We want to find the pressure at which WMoTe4 (P-6m2) has a minimum direct gap of 0.918 eV, allowing a tolerance of 0.004 eV. The calculations use optB88-vdW in SIESTA. Structural relaxation had been done separately, with rev-vdW-DF2, prior to the calculations reported here. The calculations are restricted to the following settings: 0, 1, 2, 3 and 4 GPa.

Starting at 2 GPa, we obtain 0.940 eV. Because the value lies above the target and the direction is not yet known, we add a run at 1 GPa. It yields 0.917 eV. The search is therefore complete after two runs.